Search for the share of Ti replaced by Si at which TiO2 (I4_1/amd) reaches a target mean nearest-neighbour distance

The share of Ti replaced by Si at which the mean nearest-neighbour distance of TiO2 (I4_1/amd) equals 1.7997 Å within 0.0030 Å is sought. Calculations are carried out with PBEsol in VASP. Runs are restricted to the settings 0, 25, 50, 75 and 100 %.

Starting at 100 %, the first result is 1.7655 Å.

With the first run made at a limit of the range and its value too low, settings on only one side are left for consideration. 50 % is selected next. The result is 1.7990 Å.

The target is thereby met within the tolerance, so no further runs are made.